This section describes a search for the strain along [001] under uniaxial stress that brings the volume per atom of ZnCd3Se4 (P2_1) to 25.781 Å³, within 0.005 Å³. All runs use PET-OMAD-S+D3(BJ) in UPET 0.3.1. The set of admissible settings is restricted to 0, +0.5, +1 and +1.5 %.

The search begins at 0 %, where the result is 25.718 Å³. At this stage the result is too low. It is known that stretching a crystal usually gives it more volume. The search therefore moves to +0.5 %, where the calculated value is 25.753 Å³. From the last two points, a linear estimate puts the target at roughly +0.90 %. Using +1 %, the nearest available setting, the calculation gives 25.784 Å³. The result matches the target within the tolerance, and the workflow stops after three runs.